For AlInP2 (P-4m2), the goal is a band gap of 1.386 eV, with a tolerance of 0.009 eV. The setting to vary is the biaxial strain in the (001) plane, and each run is a WC calculation in FLEUR MaX-R8.1. The structures themselves come from an earlier relaxation with PBEsol. The available runs cover -1.5, -1, -0.5 and 0 % and nothing in between.

A first run at -1.5 % returns 1.369 eV. The search began at one boundary of the settings, where the value proved too low. Moving to the only side left, it tries -1 % and finds 1.412 eV. No setting reaches the target of 1.386 eV. It lies between the results for the neighbouring settings -1.5 % and -1 %, but neither is within the tolerance. The closer of the two is -1.5 %, with 1.369 eV, and a straight line between the two results meets the target at about -1.30 %.